# How the biaxial strain in the (001) plane is chosen to give MgZnO2 (P-4m2) a wanted mean nearest-neighbour distance

For MgZnO2 (P-4m2), a mean nearest-neighbour distance of 1.997 Å is wanted, with a tolerance of 0.001 Å. The biaxial strain in the (001) plane is changed from run to run, and the mean nearest-neighbour distance is calculated each time with PBE in GPAW. The choice of settings is limited, since a run can be set up only at -1.2, 0, +1.2 and +2.4 %.

At 0 %, the first run gives 1.992 Å.

So far the result is too low. It is known that stretching a crystal usually moves its atoms apart. Accordingly, +1.2 % is tried next, and 1.997 Å is obtained.

The target is therefore met within the tolerance, and the search ends here after two runs.